## Finding the pressure at which Fe7NiPt8 (Cmmm) reaches a target lattice parameter a

To find the pressure that brings the lattice parameter a of Fe7NiPt8 (Cmmm) to 10.6264 Å (tolerance 0.0060 Å), we ran a series of PET-OMat-S calculations in UPET. Only the settings 0, 4, 8 and 16 GPa are accessible in the present set of runs.

Our initial setting of 16 GPa gives 10.5050 Å. At this stage the result was too low. It is known that pressure usually shortens the lattice parameters, so 8 GPa was chosen next, giving 10.5765 Å. From a straight line through the two most recent points, the target lies at roughly 2.4 GPa. At 4 GPa, the closest setting available, we obtain 10.6132 Å. Moving further in the same direction, to 0 GPa, yields 10.6451 Å. The search ended without a match. Although the target of 10.6264 Å falls between the results for 0 GPa and 4 GPa, which are adjacent settings, both lie outside the tolerance. Of the two, 4 GPa comes closest (10.6132 Å). A straight line between them reaches the target at roughly 2.3 GPa.